For ZnTe (zinc blende), the task is to find the strain along [111] under uniaxial stress at which the phonon-limited electron mobility at 300 K across the stress comes to 1422 cm²/(V s), give or take 6 cm²/(V s). The runs were done with PBEsol in Quantum ESPRESSO 7.5. Mobilities combine HSE06 bands (VASP) with GGA electron–phonon couplings (Quantum ESPRESSO). Keep in mind that we can only run the calculations at 0, +1, +2 and +3 %, so the answer has to be one of those settings.

I started at +3 %, which gives 1313 cm²/(V s). Starting at an extreme setting has a useful consequence here: the value was too low, so every remaining candidate lies on the same side. The next run used +2 % and returned 1355 cm²/(V s). Drawing a straight line through the last two results puts the target at roughly +0.4 %. The closest setting I could use is 0 %, and it gives 1425 cm²/(V s). That is close enough to 1422 cm²/(V s), so no further runs were needed.